# Density of states near the Fermi level of Ti3MoSi3Ge (Pm) as a function of biaxial strain in the (001) plane

Target: a density of states near the Fermi level of 0.71 states/eV per atom within 0.01 states/eV per atom for Ti3MoSi3Ge (Pm). Variable: biaxial strain in the (001) plane. Calculations: PBEsol, VASP. Structures: relaxed with PBE before these calculations. Runs can be made only at -1.5, 0, +1.5 and +3 %.

Starting at 0 %: 0.63 states/eV per atom. Since the value is too low and one run cannot show the direction, the next run is at -1.5 %. It gives 0.61 states/eV per atom. Since the last step went the wrong way, the next run is on the other side, at +3 %. Result: 0.71 states/eV per atom. That meets the target of 0.71 states/eV per atom within the tolerance, so no further run is needed.

Each run described above appears below, listed in the order it was made.

| strain (%) | DOS within 0.2 eV of the Fermi level (states/eV per atom) |
|---|---|
| 0 | 0.63 |
| -1.5 | 0.61 |
| 3 | 0.71 |